Among 9 crystals that contain yttrium, which one reaches a Debye temperature of 289.7 K within 10.0 K? r2SCAN calculations in the unnamed plane-wave code test one candidate at a time.

The following table lists the volume per atom for every candidate, taken from earlier calculations.

| candidate | structure | volume per atom (Å³) |
|---|---|---|
| YAgSi | P-62m | 20.0 |
| YSc3O6 | Pmn2_1 | 11.1 |
| YPt3 | Cu3Au type | 17.2 |
| YScO3 | Pnma | 12.2 |
| YNiBi | half-Heusler | 22.4 |
| YScN2 | P4/mmm | 13.1 |
| YGaO3 | R3c | 11.2 |
| YAs | rock salt | 24.7 |
| Y2O3 | P-3m1 | 13.5 |

For crystals that contain yttrium, earlier results link a larger volume per atom to a lower Debye temperature in most cases. The choice of the next candidate follows this trend. The calculation for YSc3O6 comes first and yields 514.8 K. To lower the result, a crystal with a larger volume per atom is taken: YAgSi (20.0 Å³). Its result is 375.9 K. The result is too high. A crystal with a larger volume per atom follows, YNiBi at 22.4 Å³, and gives 291.6 K. Its result meets the target of 289.7 K within the tolerance, and the search among the crystals ends.